**Search over strain along [11-20] under uniaxial stress for a prescribed minimum direct gap in Li3Bi (P6_3/mmc)**

Target: a minimum direct gap of 0.823 eV (tolerance 0.005 eV) for Li3Bi (P6_3/mmc), adjusted through the strain along [11-20] under uniaxial stress. Method: vdW-DF-C09, SIESTA. Calculations are available only at 0, +0.8, +1.6 and +2.4 %.

The first run, at +2.4 %, gives 0.728 eV.

An end setting was used first and its value is too low. Only one side is left to search, and +1.6 % comes next, with 0.760 eV.

Drawing a straight line through the last two points places the target at about +0.03 %. The run at 0 %, the nearest available setting, gives 0.825 eV.

The result agrees with the target of 0.823 eV within the tolerance, so no further runs were made.